# Selecting crystals that contain niobium by their formation energy

Among 11 crystals that contain niobium, we searched for one with a formation energy of -3.552 eV/atom to within 0.100 eV/atom. Each candidate was calculated in turn with r2SCAN as implemented in VASP.

The candidates and their known mean atomic mass are listed below.

```
candidate           mean atomic mass (u)
YScNb2O8 (P2)                         37
Ta3Nb3Si4 (Amm2)                      93
RbNb4O5F (P4/mmm)                     51
Ti2NbCo8Cu (Pmm2)                     60
NbO2 (C2/m)                           42
TaNb5CN5 (P3m1)                       61
TiNbPb2O6 (P4/mmm)                    65
Sc6TaNbO14 (C2)                       35
TiNbCu6 (Pmm2)                        65
Zr2NbVO8 (I-4)                        38
TaNbRu2 (P4/mmm)                     119
```

In earlier results for crystals that contain niobium, crystals whose mean atomic mass is higher mostly have a higher formation energy. We rely on this trend when selecting candidates.

For the first candidate, Ti2NbCo8Cu, the formation energy came out as -0.015 eV/atom.

With the result above the target, we turned to Sc6TaNbO14, whose mean atomic mass of 35 u is lower. It yielded -3.565 eV/atom.

It is therefore the crystal that was looked for. The search required two runs.